For 11 single layers that contain sulfur, the electron affinity is computed one by one with HSE06@PBE using GPAW, until a value of 4.824 eV within 0.060 eV is found. The crystal structures were relaxed beforehand with PBE+D3(BJ). The band gap of each candidate is known from earlier calculations and is listed in the following table.

```
candidate  band gap (eV)
ReSeS              1.907
Bi4Se3S3           1.470
HfSn2SeS5          1.399
In6TeSe4S          1.779
Zr2HfS6            2.078
ZrSn3S8            1.764
Pd3P2S8            2.966
BiSbS2I2           2.440
ZrHf2S6            2.097
SnP2S6             2.239
W2MoS6             2.442
```

Earlier results for single layers that contain sulfur show that a larger band gap mostly goes with a smaller electron affinity. This is used to guide the choice of candidates.

Starting with ZrSn3S8, the result is 5.452 eV. Since the result is too high, a larger band gap is required. The candidate SnP2S6 (2.239 eV) gives 4.613 eV. By a straight line through the last two points, the target lies near a band gap of 2.120 eV. ZrHf2S6, with 2.097 eV, comes closest and gives 4.807 eV. This is the crystal that was sought, and the search ends after three runs.